PBEsol calculations with the unnamed code locate the share of N replaced by C giving Ta3Nb4VN8 (Cm) a volume per atom of 10.83 Å³ (tolerance 0.02 Å³). The accessible settings are restricted to 0, 25, 62.5, 75 and 100 %.

The first run, at 100 %, gives 11.07 Å³. The first run, at an extreme setting, gave a value too high, so only settings on one side remain. 75 % is next and gives 10.89 Å³. Linear estimation puts the target at about 67 %. The nearest setting available is 62.5 %, giving 10.79 Å³. Settings 62.5 % and 75 % are neighbours whose results enclose the target of 10.83 Å³. Neither is within tolerance, so no setting qualifies. The closest result, 10.79 Å³, comes from 62.5 %. A linear estimate places the target at about 68 %.